# Search over biaxial strain in the (100) plane for a chosen mean nearest-neighbour distance of TaNi2 (I4/mmm)

The question for this entry: at which biaxial strain in the (100) plane does the mean nearest-neighbour distance of TaNi2 (I4/mmm) reach 2.6009 Å, within 0.0006 Å? We answer it with MACE-MPA-0 calculations in MACE. Runs are possible only at 0, +0.75, +1.5 and +2.25 %.

Our first setting is +0.75 %. It gives 2.6058 Å. The value so far is too high. Since stretching a crystal usually moves its atoms apart, the next setting to try is 0 %, which gives 2.6010 Å. The result lies within the tolerance, and we stop the search at this point.